# Finding a crystal with a target formation energy among crystals that contain titanium

The task: among 12 crystals that contain titanium, find one with a formation energy of −0.46 eV/atom, within 0.09 eV/atom. Each candidate takes a MACE-MPA-0 calculation in MACE, run one after another.

From earlier calculations we already know the mean nearest-neighbour distance for each candidate:

| candidate | structure | mean nearest-neighbour distance (Å) |
|---|---|---|
| Mg2TiGeO6 | R3 | 1.918 |
| Ti3Sn | Pm-3n | 2.691 |
| Ti2TaSiC2 | P3m1 | 2.225 |
| HfTi2Pb3O9 | P4/mmm | 2.153 |
| BaTiCuO4 | I4mm | 2.062 |
| Ti2AlAs | Imm2 | 2.588 |
| ZrTiZn2O6 | C2/m | 1.964 |
| TiNb2CN2 | P-3m1 | 2.164 |
| HfTiTa2Si8 | Cm | 2.507 |
| HfTiSn2O8 | P-1 | 2.021 |
| Ba2Ca2HfTi3O12 | P-4 | 2.118 |
| Ti2GeSnO8 | Cmm2 | 1.946 |

Earlier results show a rule for crystals that contain titanium: if the mean nearest-neighbour distance is larger, the formation energy is mostly higher too. The choice follows this rule.

Starting with HfTiSn2O8, we get a formation energy of −2.60 eV/atom.

Since the value is too low, the next candidate has a larger mean nearest-neighbour distance: HfTiTa2Si8 with 2.507 Å, giving −0.47 eV/atom.

This crystal meets the target within the tolerance, and the search ends after two runs.